**Pressure and the lattice parameter c of CoRh (P4/mmm)**

This search looked for the pressure that brought the lattice parameter c of CoRh (P4/mmm) to 10.6123 Å, within 0.0100 Å, using PBE calculations in Quantum ESPRESSO. Only 0, 3, 6 and 12 GPa were available as settings for the runs.

The starting point was 0 GPa, where the value came out as 10.7118 Å. The value so far was too high. Since pressure usually shortens the lattice parameters, the next run used 3 GPa, which gave 10.6560 Å. The straight line through the two latest points met the target at about 5.3 GPa. At 6 GPa, the nearest available setting, the result was 10.6085 Å. The result matched the target of 10.6123 Å within the tolerance, and no further runs were made.